Calculations with SevenNet-l3i5 in SevenNet 0.13.0 locate the share of In replaced by Al at which the lattice parameter a of In2O3 (R-3c) comes to 5.18 Å, accepting a deviation of 0.04 Å. We compute this quantity only at 0, 25, 50, 75 and 100 %.

The first run, at 75 %, gives 5.00 Å.
This lies below the target, and one point cannot show how the value changes, so a second run follows at 100 %. It gives 4.81 Å.
Drawing a straight line through the two latest results places the target at about 51 %. At the nearest setting, 50 %, we find 5.20 Å.
The result meets the tolerance, and no further runs are needed.